At which biaxial strain in the (0001) plane does the minimum direct gap of MgZnO2 (R3m) reach 1.532 eV, within 0.004 eV? Calculations with LDA in CP2K answer this. The available settings are -2, -1, 0, +1 and +2 %. Runs at other settings are not possible.

At -2 %, the first calculation gives 1.586 eV.
Result of the first run, at the edge of the range: too high. The search therefore moves to the only side left and runs 0 %, obtaining 1.553 eV.
Drawing a straight line through the last two runs puts the target at about +1.3 %. The run at +1 %, nearest to it, gives 1.531 eV.
With this result inside the tolerance, the search for 1.532 eV is complete.